This search looks for a crystal with a band gap of 3.3 eV, within 0.2 eV, among 12 crystals that contain oxygen. Each candidate is calculated separately with PBE0 as implemented in VASP. The table below gives the known mean atomic mass of every candidate.

| candidate | structure | mean atomic mass (u) |
|---|---|---|
| KTaO3 | cubic perovskite | 53.61 |
| MgO | P6_3/mmc | 20.15 |
| Mg3SnO | Pm-3m | 41.52 |
| SrO | P6_3/mmc | 51.81 |
| PbO | zinc blende | 111.60 |
| H4CN2O | P-42_1m | 7.51 |
| SiO2 | P4_12_12 | 20.03 |
| SnO | rock salt | 67.35 |
| Ba2SO | P4/mmm | 80.68 |
| HfO2 | rutile | 70.16 |
| SiO2 | P4_2/nmc | 20.03 |
| SrO | rock salt | 51.81 |

Within crystals that contain oxygen, earlier results associate a higher mean atomic mass mostly with a smaller band gap, which guides the choice.

Starting with SiO2 (P4_2/nmc), the calculated band gap is 7.9 eV.

The result is too high. The next candidate therefore has a higher mean atomic mass: Ba2SO, at 80.68 u, which gives 3.4 eV.

This lies within the tolerance, which identifies this crystal as the one sought.